The volume per atom of MgTe (zinc blende) depends on the share of Mg replaced by Hg. We look for the share of Mg replaced by Hg that gives 34.0 Å³, within 0.1 Å³. For this we run PBEsol calculations in VASP 6.6.1. Settings in between cannot be run. The allowed settings are 0, 25, 50, 75 and 100 %.

The first setting tried is 0 %. It yields 33.4 Å³.

The first run used the setting at one end of the range, and its result was too low. Only settings on one side of it are left. The next run uses 50 %. It gives 34.0 Å³. This result matches 34.0 Å³ within the tolerance. So the search is complete.